At what share of In replaced by Al does GaIn3O6 (R3) reach a density of 5.6 g/cm³, to within 0.1 g/cm³? Calculations with PBEsol in CP2K can settle this. The choice is limited to 0, 33.3, 66.7 and 100 %, so any answer has to be one of those.

The first run, at 100 %, gives 4.6 g/cm³. Since the opening run sat at an extreme of the available settings and fell short, there is only one direction left to go. The next choice is therefore 33.3 %, which gives 6.3 g/cm³. From the last two results, a straight line hits the target at roughly 61 %. The nearest setting, 66.7 %, gives 5.6 g/cm³. That is within the tolerance, so the search stops here.